### Searching crystals of space group P3m1 for one with a wanted mean nearest-neighbour distance

The question was which of 16 crystals of space group P3m1 comes to a mean nearest-neighbour distance of 2.7176 Å, within 0.0400 Å. I calculated the mean nearest-neighbour distance one candidate at a time with PET-MAD-S 1.6 in UPET 0.3.1. The mean atomic mass was known beforehand for all candidates, and I have listed it in the table below.

| candidate | mean atomic mass (u) |
|---|---|
| CdHg2Te2S | 133 |
| TiGe3O8 | 33 |
| Si6SnC9 | 25 |
| Zn2HgS3 | 71 |
| Si2SnPbC2 | 68 |
| ZnBeS2 | 35 |
| ZnSiP2 | 39 |
| Ge8Sn4Te8SeS3 | 94 |
| SiGe5 | 65 |
| ZrHf3Nb2N6 | 75 |
| Al2AsP | 40 |
| Cd3HgTe2Se2 | 119 |
| HgCdTe2 | 142 |
| In2SbP | 96 |
| AlWC2 | 59 |
| Zr2Ta | 121 |

For crystals of space group P3m1, earlier results show the mean atomic mass and mean nearest-neighbour distance mostly rise together: where the mean atomic mass is higher, the mean nearest-neighbour distance is mostly larger as well. That guided the choice.

For HgCdTe2, the first one I calculated, the result was 2.8414 Å. Being too high, the result pointed to a crystal with a lower mean atomic mass. That was CdHg2Te2S, at 133 u, with a result of 2.7058 Å. That makes this crystal the one being looked for, and the search stops here.